## Finding the strain along [001] under uniaxial stress that gives GeO2 (rutile) a chosen minimum direct gap

For GeO2 (rutile), the minimum direct gap is to reach 3.601 eV, within 0.020 eV. The strain along [001] under uniaxial stress needed for this is found with HSE06@PBE calculations in GPAW 26.7.0. The crystal structures had been relaxed with PBEsol before these calculations. The available runs are limited to -3, -2, -1 and 0 %.

Starting at 0 %, the value is 3.316 eV. The opening run used the extreme setting at one end. Its result was too low. So the search moves inward to −1 %. This gives 3.427 eV.

A straight line through the last two runs reaches the target at about −2.6 %. The nearest setting available is −3 %. It gives 3.650 eV. The results at −3 % and −1 % enclose the target. The next run is at −2 %, which lies between them. It gives 3.537 eV. The settings −3 % and −2 % are neighbours. The target of 3.601 eV lies between their results. Neither result is within the tolerance. The closest is −3 %, with 3.650 eV. A straight line between the two results reaches the target at about −2.6 %.